Screening crystals of space group I-42d by effective electron mass

Which of 15 crystals of space group I-42d had an effective electron mass of 0.717 mₑ, within 0.040 mₑ? We calculated one candidate after another with r2SCAN in the unnamed code. From earlier calculations, the candidates had the following values of band gap:

| candidate | band gap (eV) |
|---|---|
| LiGaS2 | 3.63 |
| AuBS2 | 1.78 |
| Hf2AlPt2Sb | 1.15 |
| ScCuSe2 | 1.26 |
| Hf2GeN4 | 2.11 |
| InAgS2 | 0.82 |
| GaAlSb2 | 1.11 |
| AgBSe2 | 2.14 |
| ZnGeAs2 | 0.60 |
| AlAuTe2 | 0.73 |
| ScCuTe2 | 1.17 |
| AlAuS2 | 1.27 |
| AlAuSe2 | 0.62 |
| AgPN2 | 2.36 |
| LiInS2 | 2.71 |

The choice was guided by earlier results for crystals of space group I-42d: a larger band gap mostly went with a larger effective electron mass.

The effective electron mass of ScCuSe2, the first candidate, was 1.093 mₑ.

This was too high, so the next candidate had a smaller band gap: ZnGeAs2, at 0.60 eV. It gave 0.042 mₑ.

A straight line through the last two results put the target at a band gap of about 1.02 eV. Of those left, GaAlSb2 came nearest, at 1.11 eV, and gave 0.157 mₑ.

The value fell short of the target, so we moved to a larger band gap and took ScCuTe2 (1.17 eV), which gave 1.456 mₑ.

The value exceeded the target, so we moved to a smaller band gap and took Hf2AlPt2Sb (1.15 eV), which gave 0.737 mₑ.

This crystal was the one sought, which ended the search.